The aim is to find the biaxial strain in the (010) plane at which the mean nearest-neighbour distance of WMo (Ama2) comes to 2.5973 Å, within 0.0005 Å. Calculations with r2SCAN in VASP 6.6.1 are used for this. The runs are restricted to the settings -0.8, 0, +0.8 and +1.6 %. Intermediate values cannot be computed.

The initial run at 0 % gives a value of 2.5957 Å.

As stretching a crystal usually moves its atoms apart, and the present result is too low, the setting +1.6 % lies on the appropriate side. Its run gives 2.5984 Å.

The last two runs, joined by a straight line, point to about +0.95 %. At +0.8 %, the nearest setting available, the result is 2.5972 Å.

The result lies within the tolerance of the target value, so the search is complete after three runs.

The following table gives every run described so far, in order of execution.

| strain (%) | mean nearest-neighbour distance (Å) |
|---|---|
| 0 | 2.5957 |
| 1.6 | 2.5984 |
| 0.8 | 2.5972 |